Searching crystals that contain arsenic for a target density of states near the Fermi level

Which of 8 crystals that contain arsenic has a density of states near the Fermi level of 0.101 states/eV per atom, within 0.010 states/eV per atom? To find out, we calculate the density of states near the Fermi level with PBE+D4 in CP2K for one candidate after another. The crystal structures were relaxed beforehand with a different method, PBEsol.

The following table lists the known mean atomic mass of each candidate.

| candidate | structure | mean atomic mass (u) |
|---|---|---|
| In2AsN | P3m1 | 79.6 |
| LiCuAsCl | Pmmn | 45.2 |
| Mg4As2S | P4/mmm | 39.9 |
| GaIn2As2N | Imm2 | 77.2 |
| Mg4As2Se | P4/mmm | 46.6 |
| GaIn2AsN2 | Imm2 | 67.0 |
| Mg4As2Te | P4/mmm | 53.5 |
| GaInAsN | Pm | 68.4 |

Earlier results for crystals that contain arsenic show that those with a higher mean atomic mass mostly have a lower density of states near the Fermi level. This guides the choice of the next candidate.

The search begins with GaIn2AsN2, and the result is 0.163 states/eV per atom. Since the result exceeds the target, the next choice is GaIn2As2N, whose mean atomic mass of 77.2 u is higher. It yields 0.106 states/eV per atom. This is the crystal we were looking for, and the search ends here.